**The effective electron mass across crystals of space group P3m1 and the choice of a candidate**

We search 10 crystals of space group P3m1 for a crystal with an effective electron mass of 0.19 mₑ, accepting deviations up to 0.02 mₑ. Each candidate is calculated separately with r2SCAN in GPAW. The geometries entering the calculations had been obtained earlier by relaxation with PBEsol.

Earlier calculations provide the band gap for every candidate, and these values are collected in the table below.

| candidate | band gap (eV) |
|---|---|
| Zn2TeS | 0.766 |
| Ga4InBN6 | 1.166 |
| AlGaInP3 | 1.569 |
| Mg3Zn2CdSe6 | 1.882 |
| LuScO3 | 4.055 |
| ScAlInN3 | 2.142 |
| AlIn2AsP2 | 1.180 |
| ScInN2 | 1.828 |
| AlBAsN | 0.795 |
| CsKHfF6 | 8.175 |

Earlier results for crystals of space group P3m1 show that those with a larger band gap mostly also have a larger effective electron mass, and this guides the choice of the next candidate.

We begin with CsKHfF6, and the calculation gives 0.66 mₑ. To bring the value down toward the target, a crystal with a smaller band gap is chosen next: LuScO3, at 4.055 eV, which gives 0.99 mₑ. For LuScO3 the result departs from the target instead of approaching it, so the band gap cannot be all that matters. The search goes on from here. To bring the value down toward the target, a crystal with a smaller band gap is chosen next: Zn2TeS, at 0.766 eV, which gives 0.18 mₑ. This lies within the tolerance around the target of 0.19 mₑ, so this crystal is the one sought, found after three runs.